### Screening crystals that contain nitrogen for a given effective hole mass

The question was which of these 11 crystals that contain nitrogen reaches an effective hole mass of 0.314 mₑ, give or take 0.030 mₑ. I worked through them one by one with PBE in GPAW.

I already had the band gap of every candidate from previous calculations, listed below.

| candidate | structure | band gap (eV) |
|---|---|---|
| SiGe5N8 | R-3m | 2.124 |
| Ge5SnN8 | F-43m | 1.378 |
| B2PN | Ima2 | 0.320 |
| Cs2CdFeGe6N6 | Fm-3m | 1.431 |
| SrMgZnN2 | P2/m | 1.031 |
| ScIn2N3 | P-3m1 | 1.063 |
| InBN2 | R-3m | 0.417 |
| Sc3Al3In2N8 | Cm | 1.881 |
| B3P2N | Imm2 | 0.709 |
| SrZn2N2 | P-3m1 | 0.477 |
| SiC5N8 | I-4 | 0.878 |

I chose with one rule in mind: for crystals that contain nitrogen, earlier results show the band gap and the effective hole mass mostly rise together, so a larger band gap points to a larger effective hole mass. For Ge5SnN8, my first calculation, I got 0.955 mₑ. Too high. Next I took InBN2, whose band gap is smaller (0.417 eV), and got 0.480 mₑ. The result exceeded the target, and a candidate with a smaller band gap was chosen, B2PN at 0.320 eV. This gave 0.310 mₑ. So this one fits, and I did not need to look further.